We now ask which of 12 crystals of three elements has a transverse speed of sound of 2.661 km/s, within 0.100 km/s. The transverse speed of sound is calculated with SevenNet-0 in SevenNet, one candidate at a time.

Earlier calculations provide the volume per atom of every candidate, which we collect here.

| candidate | volume per atom (Å³) |
|---|---|
| SnSiO4 (I4_1/amd) | 11.077 |
| MgGeN2 (R-3m) | 9.870 |
| MnFe2Ni (P3m1) | 10.706 |
| V3MoO8 (Cm) | 12.692 |
| Ti4NbN5 (Immm) | 9.923 |
| Al3BiO6 (C2) | 14.182 |
| TiSnS4 (Imma) | 22.302 |
| Sn3TeSe2 (P-3m1) | 29.358 |
| YTaO4 (I4_1md) | 13.567 |
| GaIn4As5 (Imm2) | 28.424 |
| AlB4N5 (R3m) | 6.821 |
| Co3Ni3Cu2 (P4mm) | 11.127 |

Among crystals of three elements, a larger volume per atom has mostly gone together with a lower transverse speed of sound in earlier results. This helps us decide which candidate to try next.

We begin with MnFe2Ni, which gives 3.620 km/s.

The result is above the target. We therefore choose a candidate with a larger volume per atom, namely Al3BiO6 at 14.182 Å³, and obtain 2.708 km/s.

That matches the target of 2.661 km/s, so this is the crystal we wanted, and the search is complete after two runs.